Exercise: which of 11 crystals of space group P-4m2 has a Debye temperature of 209.3 K, within 10.0 K? The Debye temperature is calculated with MACE-MPA-0 in MACE 0.3.16, one candidate at a time.

Each candidate's mean nearest-neighbour distance is known from earlier calculations and is shown in the table.

| candidate | mean nearest-neighbour distance (Å) |
|---|---|
| In2AsP | 2.6163 |
| SiC3 | 1.6949 |
| Ge3Sn | 2.5371 |
| ScInN2 | 2.1341 |
| Cu2SO | 2.0562 |
| NbSnC2 | 2.1460 |
| CuHgTeS | 2.4793 |
| AlInBi2 | 2.8312 |
| ZrHfSn2O8 | 2.0778 |
| Si2GeSn | 2.4834 |
| Mn2Ni3Au3 | 2.6785 |

Earlier results for crystals of space group P-4m2 show that those with a larger mean nearest-neighbour distance mostly have a lower Debye temperature. We use this to choose the next candidate.

1. The first candidate is Si2GeSn. Its Debye temperature comes out as 306.6 K.
2. Too high. We move to a larger mean nearest-neighbour distance and choose Mn2Ni3Au3 (2.6785 Å). This gives 279.8 K.
3. The value is above the target. The next candidate should have a larger mean nearest-neighbour distance. We take AlInBi2, whose mean nearest-neighbour distance is 2.8312 Å. The result is 134.9 K.

After three runs, the search ends without a match for 209.3 K. The mean nearest-neighbour distance we need lies between 2.6785 Å and 2.8312 Å. This follows from the results and the rule that guided the search. No untried candidate lies in that window. The closest value we found was 279.8 K, for Mn2Ni3Au3.